**Screening crystals that contain fluorine for a target maximum zone-centre phonon frequency without LO shift**

Calculations with PET-MAD-S 1.6+D3(BJ), performed in UPET for one candidate at a time, are used to find which of 10 crystals that contain fluorine has a maximum zone-centre phonon frequency without LO shift of 378.58 cm⁻¹ to within 8.00 cm⁻¹. The table below lists the mean nearest-neighbour distance of the candidates, taken from earlier calculations.

| candidate | mean nearest-neighbour distance (Å) |
|---|---|
| BaPbF4 (P4/nmm) | 2.379 |
| ZrHfF8 (C222) | 2.104 |
| MoAsF (R3m) | 2.292 |
| SrZnH2F2 (Cmmm) | 2.064 |
| BaBiS2F (P4/nmm) | 2.621 |
| SrPbF4 (P4/nmm) | 2.322 |
| Ag5I4F (I4/mmm) | 2.645 |
| CaPbF4 (P4/nmm) | 2.274 |
| CsCdF3 (cubic perovskite) | 2.413 |
| Ba2SnPbF8 (P4mm) | 2.343 |

Among crystals that contain fluorine, a larger mean nearest-neighbour distance has in earlier results mostly gone with a lower maximum zone-centre phonon frequency without LO shift, and the selection is guided accordingly.

The first candidate is BaPbF4, with a calculated maximum zone-centre phonon frequency without LO shift of 426.36 cm⁻¹. As the result exceeds the target, the next candidate should have a larger mean nearest-neighbour distance. BaBiS2F, at 2.621 Å, is chosen and yields 376.59 cm⁻¹. The search among the crystals is therefore complete, with this crystal meeting the target of 378.58 cm⁻¹.